## Searching crystals that contain iodine for a target elastic constant C33

This search goes through 8 crystals that contain iodine looking for an elastic constant C33 of 24.09 GPa, within 2.00 GPa. We run vdW-DF-cx in SIESTA 5.4.2 on one candidate at a time. For each candidate, the mean nearest-neighbour distance is known from calculations done before. The values are:

| candidate | structure | mean nearest-neighbour distance (Å) |
|---|---|---|
| Mg2PI | R3m | 2.577 |
| Cd2I3Cl | R-3m | 2.874 |
| MgI2 | CdI2 type | 2.945 |
| K5ICl4 | R-3m | 3.204 |
| Ni2PI | P-6m2 | 2.440 |
| YI | P-3m1 | 3.101 |
| Zn2IN | P3m1 | 2.154 |
| Hg2PI | R3m | 2.612 |

In earlier results for crystals that contain iodine, those with a larger mean nearest-neighbour distance have tended to show a lower elastic constant C33, and we use that to choose the next candidate. The first candidate is Zn2IN, and it gives 73.98 GPa. The value is too high, so we went for Hg2PI, which has a larger mean nearest-neighbour distance of 2.612 Å. It gives 48.05 GPa. A straight line through the last two results puts the target at a mean nearest-neighbour distance of about 3.035 Å. Of the candidates left, YI comes closest, with 3.101 Å, and it gives 45.07 GPa. To bring the value down to the target, we chose a crystal with a larger mean nearest-neighbour distance, namely K5ICl4 at 3.204 Å. The result is 22.50 GPa. This is the one we were looking for, found after four runs.